## Search over pressure for the target lattice parameter a of MgZn2SnO4 (C2/m)

Runs with PBE+D3(BJ) in SIESTA 5.4.2 determine at which pressure the lattice parameter a of MgZn2SnO4 (C2/m) equals 10.0692 Å, within 0.0070 Å. For this question, the workflow performs runs at 0, 4, 8 and 12 GPa and at no intermediate setting.

The search begins at 4 GPa, with a result of 10.1359 Å. The value so far is too high. Since pressure usually shortens the lattice parameters, the search moves to 12 GPa, which gives 10.0645 Å. This lies within the tolerance of the target, so the search ends here.